This search determines the pressure that gives BaSrHf2O6 (Imm2) a band gap of 4.777 eV within 0.020 eV. Each run is an LAK calculation in VASP. Before the present calculations, each structure was relaxed with r2SCAN. The available settings are limited to 0, 5, 10 and 20 GPa.

The initial run is at 0 GPa. It gives 4.665 eV.

Starting from an extreme setting gave a value that is too low. That leaves settings on one side only, and the next run, with 5 GPa, gives 4.765 eV.

This run is within the tolerance. No further settings are tried.